To locate the biaxial strain in the (010) plane giving a strain normal to the plane of 1.574 % (within 0.100 %) for Li2Pd7Pt7 (Cm), a series of PBE calculations was run in VASP. The grid of settings comprised -1.6, -0.8, +0.8 and +1.6 % only.

The initial setting was +1.6 %, giving -1.203 %.

Because a crystal that is stretched in a plane usually gets thinner across it, and the result up to that point was too low, -0.8 % was chosen next. It gave 0.739 %.

According to a linear estimate based on the last two runs, the target lay at about -1.83 %. The next run was therefore made at -1.6 %, giving 1.606 %.

With this result inside the tolerance, the search ended.